Question: at which biaxial strain in the (100) plane does the minimum direct gap of Si3GeO8 (C2/m) reach 5.7 eV, within 0.1 eV? Answered by calculations with HSE06@PBE in GPAW. Structures: relaxed with PBEsol before these calculations. The calculations can be done at -1, 0, +1 and +2 % and at no other settings.

The first calculation, at 0 %, yields 5.9 eV. The value is above the target, and the direction is not yet known. Second run at +2 % gives 5.5 eV.

A linear estimate gives about +1.0 %. Run at +1 %, nearest possible: 5.7 eV. That meets the target 5.7 eV within tolerance. Search stopped after three runs.